A target minimum direct gap among crystals that contain strontium

Which of 10 crystals that contain strontium has a minimum direct gap of 1.24 eV, within 0.10 eV, is determined by calculating the minimum direct gap for one candidate at a time with PBEsol in VASP 6.6.1.

For each candidate, the formation energy has been obtained in earlier calculations. The values are as follows.

```
candidate,structure,formation energy (eV/atom)
SrCaHfSnO6,I-4,-2.9162
Sr3ZrSn2O9,Cmmm,-2.6731
Sr2BN2Cl,R-3m,-1.5445
Sr2NbGaN4,P4mm,-0.9225
Sr2OF2,Cmmm,-3.2405
SrGe6N8,Imm2,-0.3501
Sr2ZrSnO6,P4/mbm,-2.8844
Sr2CaSn3O9,P4/mmm,-2.2671
Sr2TaInO6,C2/m,-2.7912
SrPb2TeO6,Fm-3m,-1.5283
```

Earlier results for crystals that contain strontium show that those with a higher formation energy mostly have a smaller minimum direct gap. For crystals that contain strontium, this is used to guide the choice.

The search starts with Sr3ZrSn2O9, which gives 2.97 eV.

As the last value lies above the target, Sr2NbGaN4, with a higher formation energy of -0.9225 eV/atom, follows. It yields 0.53 eV.

The last two results, joined by a straight line, point to a formation energy of about -1.4319 eV/atom. The candidate SrPb2TeO6, with -1.5283 eV/atom, lies closest and gives 2.17 eV.

From the results so far and the rule guiding the search, a formation energy between -1.5283 eV/atom and -0.9225 eV/atom is indicated for the wanted crystal. No untried candidate falls in this range, and the search is ended after three runs. The closest result was obtained for Sr2NbGaN4, with 0.53 eV.